For Co3RuSi8 (C2/m), the pressure giving a lattice parameter a of 12.78 Å, with a tolerance of 0.02 Å, was searched for. The calculations were carried out at the PBE level using VASP 6.6.1. Only the settings 0, 5, 10 and 20 GPa can be used for the runs.

At 5 GPa, a value of 12.65 Å was obtained in the first run. So far the result is too low. It is known that pressure usually shortens the lattice parameters. Accordingly, 0 GPa is chosen as the next setting, and 12.77 Å is obtained. The target is reached at 0 GPa, with 12.77 Å. The search was thus completed after two runs.